**Setting the lattice parameter c of YNb6Sn6 (P6/mmm) by varying the share of Nb replaced by V**

Which share of Nb replaced by V gives YNb6Sn6 (P6/mmm) a lattice parameter c of 9.332 Å, allowing 0.020 Å? The answer comes from calculations with PBEsol, run in SIESTA. Runs can only be done at 0, 16.7, 66.7, 83.3 and 100 %. Nothing in between is available.

The first run, at 83.3 %, gives 9.260 Å.

The first value lies below the target. Which way to move is not yet known, so a second run follows at 66.7 %, with 9.340 Å.

The target of 9.332 Å is met within the tolerance, and the search finishes after two runs.